Question: which of 9 crystals that contain oxygen reaches a density of 3.1 g/cm³, within 0.2 g/cm³? I compute candidates one by one using revPBE in the unnamed plane-wave code.

Below, I list the known mean atomic mass of every candidate.

| candidate | structure | mean atomic mass (u) |
|---|---|---|
| CoO | rock salt | 37.5 |
| Li2O | antifluorite | 10.0 |
| TiO | P4/mmm | 31.9 |
| CuO | Cccm | 39.8 |
| MgO | rock salt | 20.2 |
| Al2O3 | Pnnm | 20.4 |
| CaO | rock salt | 28.0 |
| PbZrO3 | cubic perovskite | 69.3 |
| BaO | rock salt | 76.7 |

Guide for the choice: in earlier results for crystals that contain oxygen, crystals with a higher mean atomic mass have mostly had a higher density. First, Al2O3: 2.4 g/cm³. Since the value falls short, I move to a higher mean atomic mass and choose CaO (28.0 u). The result is 3.2 g/cm³. This crystal fits the requirement. Search complete.